Adjusting the biaxial strain in the (001) plane to reach a required volume per atom of SrO (rock salt)

A volume per atom of 17.397 Å³, within 0.040 Å³, is targeted for SrO (rock salt) by varying the biaxial strain in the (001) plane. All runs were made in GPAW with PBE. Apart from -3, -2, -1 and 0 %, no settings are accessible to the runs.

The first run, at 0 %, gives 17.631 Å³. The value so far is too high. Since stretching a crystal usually gives it more volume, the next run uses -2 %, which gives 17.142 Å³. A straight line through the last two runs reaches the target at about -1.0 %. The nearest available setting is -1 %, which gives 17.384 Å³. With this, the tolerance is satisfied and the search was stopped.